This section determines the pressure for which the lattice parameter c of ZrTi3Si2Ge2 (Pm) is 7.1164 Å within 0.0100 Å. All runs use r2SCAN in VASP. Runs are available at 0, 4, 8, 12 and 16 GPa and at no intermediate or further settings.

Starting at 0 GPa, the calculated value is 7.2770 Å.

So far the result is too high. From physics, pressure usually shortens the lattice parameters. Accordingly, 4 GPa was run next, and it gave 7.1958 Å.

A linear estimate based on the last two runs gives 7.9 GPa. This is rounded to the nearest available setting, 8 GPa, which gives 7.1229 Å.

This is sufficiently close to the target of 7.1164 Å, so the search ends after three runs.